### Tuning the strain normal to the plane of InBSb2 (P-4m2) by biaxial strain in the (001) plane

The question is which biaxial strain in the (001) plane gives InBSb2 (P-4m2) a strain normal to the plane of 1.0 %, allowing a deviation of 0.2 %. I answer it with UPET, at the PET-OMAD-S level. Calculations can be done at -2, -1, +1 and +2 % and at no other settings.

The run at +2 % comes first and gives −1.8 %.

Because a crystal that is stretched in a plane usually gets thinner across it, a value that is too low tells me which side to search. I choose −1 % and obtain 1.1 %.

This meets the target of 1.0 % within the tolerance, so no further run is needed.

If I interpolate between the runs, exactly 1.0 % falls at roughly −0.90 %.